## Searching crystals with the zinc-blende structure for a chosen maximum zone-centre phonon frequency without LO shift

We want to find, among 8 crystals with the zinc-blende structure, a crystal whose maximum zone-centre phonon frequency without LO shift is 330.1 cm⁻¹, allowing 8.0 cm⁻¹. The maximum zone-centre phonon frequency without LO shift is calculated for one candidate after another with SCAN in GPAW. From earlier calculations we already know the volume per atom of every candidate. They are collected here.

\begin{tabular}{lr}
\hline
candidate & volume per atom (Å³) \\
\hline
GaSb & 28.40 \\
AlSb & 29.12 \\
CdO & 16.18 \\
TaGe & 24.12 \\
InSb & 34.35 \\
BP & 11.62 \\
SiGe & 21.30 \\
InAs & 28.14 \\
\hline
\end{tabular}

For crystals with the zinc-blende structure, earlier results suggest that where the volume per atom is larger, the maximum zone-centre phonon frequency without LO shift is mostly lower. That points us toward the next candidate.

We start with TaGe, which gives 249.7 cm⁻¹.

That is too low, so we turn to a crystal with a smaller volume per atom: CdO, whose volume per atom is 16.18 Å³. It gives 328.8 cm⁻¹.

The search is complete after two runs, since this crystal meets the requirement.